Suppose we need a crystal with a change in volume per atom of -2.8 %, within 0.2 %, from a set of 12 boron-doped crystals that contain oxygen. Calculations with MACE-MPA-0 in MACE 0.3.16 are done for one candidate after another.

The table below lists the distance to the site's neighbours of each candidate, taken from earlier calculations.

```
candidate  crystal structure                     defect  mean distance to neighbours (Å)
Si2GeO6                   C2  B-doped, cell of 36 atoms                            1.487
Zr3O                    R-3c  B-doped, cell of 32 atoms                            2.343
GeO2                P4_2/mnm  B-doped, cell of 24 atoms                            1.998
Si2N2O                Cmc2_1  B-doped, cell of 30 atoms                            1.566
Si3GeO8                 C2/m  B-doped, cell of 36 atoms                            1.952
Zn2SiO4                I-42d  B-doped, cell of 28 atoms                            1.507
ZnSnO3                   R-3  B-doped, cell of 40 atoms                            2.213
WGe2SnO8                Cmm2  B-doped, cell of 24 atoms                            2.062
BeO                 P4_2/mnm  B-doped, cell of 32 atoms                            1.503
LiAgOs2O6                R32  B-doped, cell of 40 atoms                            2.094
TiSiO4                  P321  B-doped, cell of 36 atoms                            1.467
SiO2                  P3_121  B-doped, cell of 27 atoms                            1.474
```

For boron-doped crystals that contain oxygen, a larger distance to the site's neighbours mostly goes with a larger change in volume per atom, as earlier results show. We use this to choose among the candidates.

1. The first candidate is B-doped Zr3O, and its change in volume per atom comes out as 0.5 %.
2. The value lies above the target, so the next candidate should have a smaller distance to the site's neighbours. We choose B-doped Si3GeO8 (1.952 Å) and obtain 0.8 %.
3. Contrary to the rule of thumb, B-doped Si3GeO8 takes us further from the target. The distance to the site's neighbours alone does not decide the outcome. Being above the target, this points to a smaller distance to the site's neighbours, so we try B-doped TiSiO4 at 1.467 Å. It yields -3.4 %.
4. A straight line through the last two results puts the target at a distance to the site's neighbours of about 1.536 Å. Of the remaining candidates, B-doped Zn2SiO4 comes nearest with 1.507 Å, and it gives -2.9 %.

The result agrees with -2.8 % within the tolerance, so this is the crystal that was sought.